### Finding the biaxial strain in the (001) plane that gives Zr5Hf5Pt6 (Amm2) a chosen density

The question here is at which biaxial strain in the (001) plane the density of Zr5Hf5Pt6 (Amm2) reaches 13.54 g/cm³, within 0.01 g/cm³. I answered it with PBEsol calculations in VASP. Runs are possible only at the following settings: 0, +0.5, +1 and +1.5 %.

The first run, at +1 %, gives 13.61 g/cm³. So far the result is too high. Since stretching a crystal usually lowers its density, the next setting should be +1.5 %. The run with +1.5 % gives 13.54 g/cm³. This result is within the tolerance of the target. The search ends here.